This search looks for a minimum direct gap of 0.90 eV, within 0.20 eV, among 14 crystals that contain silicon. Each candidate is calculated in turn with LDA in VASP. The crystal structures were relaxed beforehand with PBE. The following table gives the known mean atomic mass for all candidates.

```
candidate  structure  mean atomic mass (u)
YScSi2O7          C2                  27.5
Si5Ge3           R3m                  44.8
Si3SnO8         C2/m                  27.6
Si7Ge8Sn          Cm                  56.0
SiSn3O8         Immm                  42.7
SiC             P3m1                  20.0
Si3Ge3N8          C2                  29.6
HfSi2SnO8      I-4m2                  40.1
SiO2              Cc                  20.0
ZrHfSi2O8      I-4m2                  37.8
Si4Ge           R-3m                  37.0
Si5GeN8           Pm                  23.2
ZrHfSi2O8         P2                  37.8
Mg2SiSnN4        I-4                  31.4
```

Earlier results for crystals that contain silicon show that a higher mean atomic mass mostly goes with a smaller minimum direct gap. This trend guides the choice of candidates.

The first candidate is SiSn3O8. Its minimum direct gap comes out as 1.17 eV. Since the value is above the target, we try Si5Ge3, with a higher mean atomic mass of 44.8 u. This gives 0.80 eV. This crystal is therefore the one sought, and the search ends.